## Required biaxial strain in the (001) plane for a given volume per atom of Si4GeSn3 (Cm)

Goal: find the biaxial strain in the (001) plane that brings the volume per atom of Si4GeSn3 (Cm) to 27.0 Å³ within 0.1 Å³, using PBE calculations in VASP. Runs are available only at -1.2, 0, +1.2 and +2.4 %.

Starting point: 0 %, with a result of 26.2 Å³.

The value so far is too low. Since stretching a crystal usually gives it more volume, I moved to +1.2 %, which gave 26.6 Å³.

The straight line through the last two results meets the target at about +2.4 %. At +2.4 %, the closest setting, the result is 27.0 Å³.

That is within tolerance, so I stopped there.